What we want is the strain along [111] under uniaxial stress at which Ba2BiSbO6 (Fm-3m) has a uniaxial stress of -1.2 GPa, give or take 0.2 GPa. To find it, we run PBE calculations in VASP 6.6.1. Before guessing, remember that the setting can only be -2, -1, +1 and +2 %, because those are the runs we are able to do.

Starting with -2 %, the result is -2.7 GPa.

With the value too low, and given that more stretching needs more tensile stress, the next setting to try is -1 %. It gives -1.3 GPa. That is within the tolerance, so we stop.